Sought: the pressure at which the lattice parameter c of MgCdSn2O4 (Pm) reaches 7.6023 Å, within 0.0300 Å. This is answered by calculations with PBE+D3(BJ) in VASP. Runs are restricted to the settings 0, 4, 8 and 12 GPa.

The search begins at 8 GPa, which gives 7.1966 Å. The value so far is too low. Since pressure usually shortens the lattice parameters, 0 GPa was run next. It gave 7.6182 Å. With this, the target of 7.6023 Å is matched within the tolerance. The search ends here.